Worked solution: matching the density of states near the Fermi level of MnCoNiPt (Pmm2) by choice of biaxial strain in the (100) plane

Here I determine the biaxial strain in the (100) plane at which MnCoNiPt (Pmm2) reaches a density of states near the Fermi level of 1.178 states/eV per atom, within 0.006 states/eV per atom, by calculation with PBEsol in FLEUR. Runs are only possible at -0.5, 0, +0.5 and +1 %.

My first calculation is at 0 %, and the result is 1.137 states/eV per atom. The value is below the target. To learn which direction raises it, I run a second point at +1 % and get 1.067 states/eV per atom. A linear estimate from the last two runs puts the target at about −0.59 %. I use the nearest setting, −0.5 %, and obtain 1.177 states/eV per atom. I am now within the tolerance of the target and stop after three runs.